PET-OMAD-S calculations in UPET are used to find the pressure at which MgS (rock salt) has a lattice parameter a of 5.0011 Å, to within 0.0100 Å. Runs are limited to 0, 5, 10 and 15 GPa.

At 0 GPa the calculation gives 5.1779 Å. The last result is too high, and pressure usually shortens the lattice parameters. The next run therefore uses 5 GPa and gives 5.0814 Å.

A straight line through the last two runs reaches the target at about 9.2 GPa. Nearest available setting: 10 GPa, giving 4.9959 Å. This is within the tolerance, so the search ends.